Finding the share of Se replaced by S that gives Ga2Se3 (Cc) the wanted band gap

This part looks for the share of Se replaced by S that gives Ga2Se3 (Cc) a band gap of 1.014 eV, within 0.030 eV. All runs use PBE in GPAW 26.7.0. We can only run the calculation at 0, 33.3, 50, 83.3 and 100 %.

Our first run is at 33.3 % and gives 1.101 eV.

Too high so far. Since one run gives no direction, we add a run at 83.3 % and get 1.413 eV.

The direction was wrong. A run on the other side at 0 % gives 1.019 eV.

With that, the result is within the tolerance and the search is done.

Here is a summary of all the runs above, listed in the order we ran them.

<table>
<tr><th>share replaced (%)</th><th>band gap (eV)</th></tr>
<tr><td>33.3</td><td>1.101</td></tr>
<tr><td>83.3</td><td>1.413</td></tr>
<tr><td>0</td><td>1.019</td></tr>
</table>